### Searching point defects in crystals that contain nitrogen for a chosen maximum gap near the Fermi level

We have 12 point defects in crystals that contain nitrogen and want one whose maximum gap near the Fermi level is 2.00 eV, plus or minus 0.10 eV. One candidate at a time, we calculate it with r2SCAN in VASP 6.6.1. Each candidate's distance to the site's neighbours is already known from earlier calculations, and the table shows them.

\begin{tabular}{lrrr}
\hline
candidate & crystal structure & defect & mean distance to neighbours (Å) \\
\hline
YSc3InN5 & R3m & Si-doped, cell of 30 atoms & 2.5268 \\
MgTiN2 & Pnma & O-doped, cell of 32 atoms & 2.1184 \\
AlBN2 & Pmc2\_1 & Pb-doped, cell of 32 atoms & 2.1786 \\
Ga2PN & Cm & S-doped, cell of 32 atoms & 2.3889 \\
Sc5In2N7 & C2/m & Hf-doped, cell of 28 atoms & 2.2175 \\
Si3Ge3N8 & C2 & Al-doped, cell of 28 atoms & 1.8535 \\
Mg3BN3 & P6\_3/mmc & Se-doped, cell of 56 atoms & 2.4277 \\
B6PN5 & R3 & C-doped, cell of 48 atoms & 1.6190 \\
InAlN2 & R3m & O-doped, cell of 28 atoms & 2.0890 \\
Sc3Al2GaN6 & Cm & 5.56\% O & 2.0513 \\
YSc3AlN5 & Cm & C-doped, cell of 30 atoms & 2.3207 \\
GaN & zinc blende & 12.5\% Cr & 1.9593 \\
\hline
\end{tabular}

So for point defects in crystals that contain nitrogen, the earlier results suggest a rule: when the distance to the site's neighbours is larger, the maximum gap near the Fermi level is mostly smaller. We use that to pick candidates.

First we calculate Sc3Al2GaN6 with 5.56% O. The result is 2.46 eV.

The value is above the target, so we move to Pb-doped AlBN2, with its larger distance to the site's neighbours of 2.1786 Å. It gives 2.01 eV.

So this crystal is the match, and the search ends after two runs.